We look for the strain along [100] under uniaxial stress at which Al4SbAsP2 (Pmm2) has a band gap of 0.796 eV. A deviation of up to 0.008 eV is accepted. The calculations use PBE in GPAW 26.7.0. Runs can be carried out at 0, +0.5, +1 and +1.5 % and at no other settings.

The first run is at 0 %. It gives 0.633 eV. The first run was made at a setting at one end of the range, and its value was too low, so only settings on one side remain. The next run therefore uses +0.5 %, which gives 0.690 eV.

A straight line through the last two runs reaches the target at about +1.43 %. The nearest available setting is +1.5 %. It gives 0.799 eV. The result lies within the tolerance. The search took three runs in total.